### Ga2O3 (R-3c): adjusting share of Ga replaced by Al to reach a set band gap

To find the share of Ga replaced by Al at which the band gap of Ga2O3 (R-3c) comes to 3.88 eV within 0.10 eV, we ran LDA calculations in VASP. The possible settings were 0, 25, 50, 75 and 100 %, and runs were restricted to these.

The first run, at 25 %, gave 3.61 eV. The value was below the target. Since the direction was not yet known, we tried 0 % next and got 3.00 eV. The step had gone in the wrong direction, so we tried 50 % on the other side. The result was 4.17 eV. Results for 25 % and 50 %, two neighbouring settings, enclosed the target of 3.88 eV. Both lay outside the tolerance, so the search stopped without a match. Of the two, 25 % was closer with 3.61 eV, and a linear estimate put the target at about 37 %.